**Search over share of In replaced by Al for a set band gap in In2HgSe4 (I-4)**

This search looks for the share of In replaced by Al giving In2HgSe4 (I-4) a band gap of 1.5 eV, with a tolerance of 0.1 eV. Each run is a PBEsol calculation in VASP. Runs can only be done at 0, 25, 50, 75 and 100 %. Nothing in between is available.

The first run, at 0 %, gives 0.5 eV. As the opening run used the end-most setting and the result was too low, the search can only go one way from here. 25 % gave 0.7 eV. The last step went the right way but not far enough, so the next run is at 50 %, further on. It gives 0.9 eV. Going the right way, though not yet far enough. At 100 % the result is 1.5 eV. That is near enough to 1.5 eV. Search finished after four runs.